At which strain along [0001] under uniaxial stress does the band gap of Cs3BrCl2 (P-6m2) reach 5.63 eV, within 0.01 eV? To answer this I ran calculations with HSE06@PBE in GPAW. All structures had first been relaxed with PBEsol, and the calculations were made on those. Runs are possible only at the following settings: -0.8, 0, +0.8 and +1.6 %.

The calculation at 0 %, the first of the series, gave 5.70 eV. The result is too high, but a single run cannot indicate the direction. A second run at +0.8 % gave 5.67 eV. Drawing a straight line through the last two results, one arrives at about +1.87 %. The closest setting available is +1.6 %, and it gave 5.63 eV. With this result the target is met within the tolerance, after three runs.